The target is a bulk modulus of 101.89 GPa for GaBSbP (P3m1), within 0.70 GPa. The setting to vary is strain along [0001] under uniaxial stress. Each run uses PBEsol in Quantum ESPRESSO. The settings at which a calculation may be performed are restricted to -4.5, -3, -1.5 and 0 %.

The first result is 106.86 GPa. It comes from the run at −4.5 %. An end setting was tried first, and the value was too high. The remaining settings all lie on one side of it. Next comes −3 %, which gives 102.11 GPa. The target is met within the tolerance. That ends the search after two runs.